### Worked example: tuning the basal-plane Drude plasma energy of Mg (hcp) through the biaxial strain in the (0001) plane

The task in this exercise is to find the biaxial strain in the (0001) plane that brings the basal-plane Drude plasma energy of Mg (hcp) to 7.669 eV, to within 0.002 eV, using PBE as implemented in SIESTA. Calculations are available only at the following settings: 0, +0.5, +1 and +1.5 %.

A first calculation at +1 % returns 7.664 eV. The value is too low, but one result does not show the direction. A second run at +0.5 % gives 7.652 eV. Wrong direction, then. A run at +1.5 %, on the opposite side, gives 7.668 eV. Since this result is within the tolerance of the target, no further run is needed.